# The maximum atomic spin moment of crystals of space group Pmmm: locating a target value

Calculations with r2SCAN in VASP 6.6.1 are used to search 13 crystals of space group Pmmm for one with a maximum atomic spin moment of 2.092 μB, within 0.100 μB. Only one candidate is calculated at a time. Earlier calculations provide the volume per atom for every candidate, as given in the following table.

```
candidate   volume per atom (Å³)
MnFeNi4Pt2                  12.4
Mn2Zn4FePt                  13.8
MnCoPdPt                    14.1
Fe2NiPt                     12.6
TiTaNb2O8                   11.6
TaVO4                       11.1
CaMnO2                      12.4
HfTi2MoO8                   11.2
Co2NiPt                     12.1
TiTaO4                      11.3
Ti2TaRuO8                   10.9
FeCoPdPt                    13.6
HfTi2TaO8                   11.4
```

The selection is guided by earlier results for crystals of space group Pmmm, in which a larger volume per atom mostly accompanies a larger maximum atomic spin moment.

The first candidate chosen is TiTaO4. Its maximum atomic spin moment is calculated as 0.524 μB. As the result is too low, MnFeNi4Pt2 is taken next, its volume per atom of 12.4 Å³ being larger. The calculation gives 3.835 μB. The linear estimate from the last two results is a volume per atom of about 11.8 Å³. Since TiTaNb2O8, at 11.6 Å³, is the closest candidate remaining, it is calculated next, giving 0.473 μB. From a linear estimate based on the last two results, the target should be met at a volume per atom near 12.0 Å³. The closest candidate left is Co2NiPt, with 12.1 Å³, for which 2.026 μB is obtained. For Co2NiPt, a value of 2.026 μB is found, which meets the target. The search is therefore complete after four runs.